Effective hole mass of TiWO5 (Pm) versus biaxial strain in the (001) plane: search for a target value

Target: an effective hole mass of 1.870 mₑ for TiWO5 (Pm), within 0.010 mₑ. The biaxial strain in the (001) plane is varied, and each run is calculated with PBEsol in VASP. Calculations are available only at -2, -1, 0, +1 and +2 %.

Starting at -1 %, the result is 1.847 mₑ. The result falls short of the target, but one run cannot show the direction. A second run, at 0 %, yields 1.895 mₑ. With the target of 1.870 mₑ falling between the results for the neighbouring settings -1 % and 0 %, and neither within tolerance, the search ends without a match. The best available setting is -1 %, giving 1.847 mₑ. The target would be reached at about -0.5 % on a straight line between the two.